## Search for the pressure that gives Al5BN6 (P3m1) a target minimum direct gap

At which pressure does Al5BN6 (P3m1) have a minimum direct gap of 4.965 eV? A deviation of up to 0.020 eV is accepted. The search uses r2SCAN+rVV10 calculations run in VASP 6.6.1. The calculations used structures relaxed earlier with r2SCAN. No runs can be made at settings other than 0, 2.5, 5, 7.5 and 10 GPa.

The first setting is 0 GPa. It yields 4.669 eV. Step one took the extreme setting. The value came out too low. This leaves settings on a single side. 5 GPa is chosen next. The result is 4.879 eV.

Drawing a straight line through the last two runs puts the target at about 7.0 GPa. The run is made at 7.5 GPa, as close as possible. It gives 4.978 eV. This lies within the tolerance. The search ends after three runs.

The table below lists all runs described above, in the order in which they were made.

```
pressure (GPa)  minimum direct gap (eV)
0                                 4.669
5                                 4.879
7.5                               4.978
```